**Determination of the strain along [0001] under uniaxial stress at which AlBiO3 (R3c) attains a given mean nearest-neighbour distance**

At what strain along [0001] under uniaxial stress does the mean nearest-neighbour distance of AlBiO3 (R3c) come to 1.961 Å? A result within 0.001 Å is accepted, and each run is made with PET-MAD-S 1.6 in UPET. Only a limited set of settings is available for the calculations, namely -2.4, -1.2, 0, +1.2 and +2.4 %.

A starting value of 1.958 Å is obtained at 0 %. As the result lies too low and one run gives no direction, a second calculation is carried out at +1.2 %. It yields 1.955 Å. If the last two points are joined by a straight line, the target is met at roughly -1.2 %. At -1.2 %, the nearest setting that can be used, the result is 1.961 Å. Since this lies within the tolerance, no further run is needed.